## Search over pressure for a target density in AlCoO3 (R-3)

The question is at which pressure the density of AlCoO3 (R-3) reaches 5.289 g/cm³, within 0.009 g/cm³. Calculations with PBEsol in VASP answer it. Runs are available only at 0, 3, 6 and 9 GPa.

Run one is at 0 GPa and gives 5.233 g/cm³. The last result was too low. The next setting was chosen on the side indicated by a known effect. That effect is that pressure raises the density. With 6 GPa, the value is 5.351 g/cm³. A linear estimate from the last two runs puts the target near 2.8 GPa. The closest setting is 3 GPa, which gives 5.293 g/cm³. No further runs are needed. The tolerance is met.